**Identifying a crystal with a set maximum zone-centre phonon frequency without LO shift among crystals that contain titanium**

One at a time, 8 crystals that contain titanium are calculated with HSE06 in the unnamed plane-wave code until one gives a maximum zone-centre phonon frequency without LO shift of 823.03 cm⁻¹ within 10.00 cm⁻¹. Known values of mean atomic mass for all candidates are given in the following table.

| candidate | structure | mean atomic mass (u) |
|---|---|---|
| TiPd3Si8 | Pm-3m | 49.3 |
| TiSe2 | P4_2/mnm | 68.6 |
| TiO2 | P4_2/mnm | 26.6 |
| TiSi | NiAs type | 38.0 |
| TiCu | P4/nmm | 55.7 |
| Ti5Ni3 | P4/mmm | 51.9 |
| TiS2 | P4_2/mnm | 37.3 |
| HfTi3CN3 | Pm-3m | 47.0 |

Within crystals that contain titanium, previous results link a higher mean atomic mass mostly to a lower maximum zone-centre phonon frequency without LO shift. The next candidate is chosen with this in mind.

We begin with TiSi, obtaining 437.95 cm⁻¹.

Since the value is too low, TiO2 is tried next, having a lower mean atomic mass of 26.6 u. It yields 828.78 cm⁻¹.

This crystal is the one sought, and the search ends after two runs.